# Mean nearest-neighbour distance of AlBN2 (P3m1) as a function of share of Al replaced by In

The aim was to find the share of Al replaced by In that brings the mean nearest-neighbour distance of AlBN2 (P3m1) to 1.696 Å, within 0.004 Å. I calculated it with PET-MAD-S 1.6 in UPET 0.3.1. Only the settings 0, 33.3, 66.7 and 100 % are open to calculation here.

At 100 %, the first run gives 1.704 Å. At the extreme setting used first, the result was too high. I therefore turned to the remaining side and ran 33.3 %, which gives 1.665 Å. With the target between the values at 33.3 % and 100 %, I chose 66.7 % for the next run. It gives 1.684 Å. No available setting meets the target. The results for the neighbouring settings 66.7 % and 100 % enclose 1.696 Å, yet both fall outside the tolerance. I list 100 % as the closest, with 1.704 Å, and linear interpolation between the two gives about 87 %.